For Ba2HfTiO6 (P4/mmm), we vary the pressure until the lattice parameter a matches 5.7481 Å to within 0.0060 Å, calculated with CHGNet 0.3.0 in the chgnet package. Only the settings 0, 3, 6, 9 and 12 GPa are admissible for the calculations.

The search begins at 9 GPa, with a result of 5.7151 Å. The value obtained so far is too low. It is known that pressure usually shortens the lattice parameters, so the search moves to 3 GPa and obtains 5.7778 Å. A straight line through the last two runs reaches the target at about 5.8 GPa. The nearest available setting, 6 GPa, gives 5.7462 Å. This lies within the tolerance, and the search ends after three runs.